# Search for a given formation energy among crystals of three elements

The target is a formation energy of −0.803 eV/atom, within 0.070 eV/atom, among 10 crystals of three elements. Each candidate is calculated in turn with SevenNet-l3i5+D3(BJ), using SevenNet 0.13.0. From earlier calculations, the mean nearest-neighbour distance of every candidate is already known:

| candidate | mean nearest-neighbour distance (Å) |
|---|---|
| In3As2P (C2) | 2.595 |
| SnSiO4 (P-6m2) | 1.692 |
| Na2PbO2 (P2_12_12_1) | 2.226 |
| ScAsO4 (I-4) | 1.748 |
| Ga2SiO5 (Pnnm) | 1.740 |
| Mg3CdO4 (P-43m) | 2.018 |
| ZrSi3O8 (C2/m) | 1.814 |
| Pt2SnS6 (P-31m) | 2.428 |
| NbRhSi (half-Heusler) | 2.529 |
| TiC3O8 (C2) | 1.422 |

The choice is guided by earlier results for crystals of three elements: those with a larger mean nearest-neighbour distance mostly have a higher formation energy.

The search opens with ZrSi3O8, whose formation energy comes out as −2.741 eV/atom. With the result too low, In3As2P is chosen for its larger mean nearest-neighbour distance of 2.595 Å. It returns −0.182 eV/atom. A straight line through the last two results puts the target at a mean nearest-neighbour distance of about 2.405 Å. Of the remaining candidates, Pt2SnS6 comes nearest (2.428 Å) and gives −0.467 eV/atom. On a straight line through the previous two results, the target falls at a mean nearest-neighbour distance of about 2.231 Å. Next is Na2PbO2 (2.226 Å), giving −1.342 eV/atom. For a target of −0.803 eV/atom, the results and the search rule narrow the mean nearest-neighbour distance to the range from 2.226 Å to 2.428 Å. No remaining candidate lies in that range. The nearest value found belongs to Pt2SnS6: −0.467 eV/atom.